Among 13 crystals that contain calcium, the one with a formation energy of -1.07 eV/atom is to be found, to within 0.09 eV/atom. The candidates are calculated one at a time in Quantum ESPRESSO with PBEsol. Earlier calculations have provided the volume per atom of all candidates. They are collected in the following table.

```
candidate,volume per atom (Å³)
Sr2CaSe3 (P-3m1),28.124
CaCu2GeSe2S2 (C2),21.547
CaRu2GeO6 (Fm-3m),11.523
CaAl2GeO6 (Fm-3m),10.152
Na2CaZrS4 (Pc),20.861
CaAgP (P-62m),19.122
SrCaCr2O5 (Pmmm),11.803
Ca2HgPdO4 (P4/mmm),16.821
CaBeSeS (P3m1),22.486
Ca3NF3 (Pm-3m),15.361
Ca2BiI (P3m1),38.856
Ca3TlCd2 (P-3m1),27.025
CaLaAlO4 (I4mm),11.959
```

For crystals that contain calcium, the volume per atom and the formation energy have mostly risen together in earlier results: a larger volume per atom went with a higher formation energy. The next candidate is chosen on this basis. A value of -1.58 eV/atom is obtained for Na2CaZrS4, the first candidate. A larger volume per atom should bring the value up, so Ca3TlCd2 is chosen, with 27.025 Å³. Its result is -0.42 eV/atom. The next candidate is chosen with a straight line through the last two results, which meets the target at a volume per atom of about 23.571 Å³. This is closest to CaBeSeS (22.486 Å³), which gives -1.06 eV/atom. This result lies within the tolerance, and the search among the crystals is stopped here after three runs.